Which of 13 crystals of the WC type has an elastic constant C33 of 626.2 GPa, within 30.0 GPa? We calculate the elastic constant C33 one candidate at a time with MACE-MPA-0 in MACE. Earlier calculations supply the formation energy for all candidates. We list them in the table below.

| candidate | formation energy (eV/atom) |
|---|---|
| TmSc | 0.0257 |
| WC | −0.1204 |
| NbP | −1.0057 |
| NbCu | 0.3069 |
| NiPd | 0.0899 |
| TaC | −0.2690 |
| CoCu | 0.1497 |
| WP | −0.3330 |
| CuIr | 0.1002 |
| WN | −0.2588 |
| CaEu | 0.0037 |
| CoRh | 0.0503 |
| TiCu | 0.1083 |

Earlier results on crystals of the WC type guide the search. In that group, crystals whose formation energy is higher mostly have a lower elastic constant C33.

A first calculation for NbCu yields 155.9 GPa. Since the value is too low, we choose TaC, with a lower formation energy of −0.2690 eV/atom, and obtain 623.5 GPa. This meets the target 626.2 GPa, so this crystal is the one we look for. The search ends after two runs.